**The band gap of crystals of space group P-3: locating a match**

We search among 12 crystals of space group P-3 for one with a band gap of 5.17 eV within 0.20 eV, computing one candidate after the other with PBE in VASP 6.6.1. The table below lists the formation energy for each candidate, taken from earlier calculations.

```
candidate    formation energy (eV/atom)
Ag2SnAs2S6                      −0.1555
K2Sr2Si2O7                      −2.5354
BaNa2MgP2O8                     −2.5917
SrLi2MgP2O8                     −2.6517
Tl2SnAs2S6                      −0.3068
BaNa2MgN2O8                     −1.2367
LaYCl6                          −2.3525
CaLi2MgP2O8                     −2.6223
Li2MgPbP2O8                     −2.3368
TiTl2As2S6                      −0.5408
BaLi2MgP2O8                     −2.6406
K2SnAs2S6                       −0.6034
```

To choose candidates, we use a trend from earlier results: among crystals of space group P-3, a higher formation energy mostly comes with a smaller band gap.

A first calculation for BaLi2MgP2O8 yields 5.69 eV.

We need a higher formation energy and take LaYCl6, with −2.3525 eV/atom. It returns 3.76 eV.

Fitting a straight line to the last two results places the target at a formation energy of about −2.5630 eV/atom. K2Sr2Si2O7, at −2.5354 eV/atom, is the closest of those left, and its result is 3.19 eV.

With K2Sr2Si2O7, the value moves the wrong way, which shows that the formation energy is not the only factor. We keep searching. Since the value is too low, we choose CaLi2MgP2O8, with a lower formation energy of −2.6223 eV/atom, and obtain 5.59 eV.

That is too high, so we take a crystal with a higher formation energy: BaNa2MgP2O8, with −2.5917 eV/atom. It gives 5.05 eV.

This meets the target 5.17 eV, so this crystal is the one we look for. The search ends after five runs.